The task is to find one of 12 crystals of space group P3m1 whose band gap is 1.900 eV, within 0.080 eV. The band gap is obtained from calculations with WC in FLEUR, made for a single candidate at a time. All structures had first been relaxed with PBEsol, and the present calculations were carried out on these relaxed structures.

The mean atomic mass is already known for every candidate and is listed in the table below.

| candidate | mean atomic mass (u) |
|---|---|
| ScGa2N3 | 37.7 |
| Pt2RhIr | 171.3 |
| AlBN2 | 16.5 |
| Pb2SeS | 131.4 |
| Si3SnC4 | 31.4 |
| ZnSnN2 | 53.0 |
| Mg4TeSeS2 | 46.0 |
| Si3PbC4 | 42.4 |
| AlIn2SbAs2 | 88.0 |
| AlCoRh | 62.9 |
| Si3GeC4 | 25.6 |
| Ga2InSb3 | 103.3 |

Earlier results for crystals of space group P3m1 show that those with a higher mean atomic mass mostly have a smaller band gap. This guides the choice among the candidates.

Taking AlBN2 as the first candidate, we obtain a band gap of 4.090 eV. The value is above the target, and the next candidate is therefore Ga2InSb3, whose mean atomic mass of 103.3 u is higher. Its result is 0.000 eV. A linear estimate through the last two points gives a mean atomic mass of about 63.0 u for the target. The remaining candidate closest to this is AlCoRh, with 62.9 u, and the calculation gives 0.000 eV. To raise the result, a crystal with a lower mean atomic mass is chosen, namely Si3GeC4 at 25.6 u, and it yields 1.901 eV. The calculation for Si3GeC4 gives 1.901 eV, which meets the target, so Si3GeC4 is the crystal sought.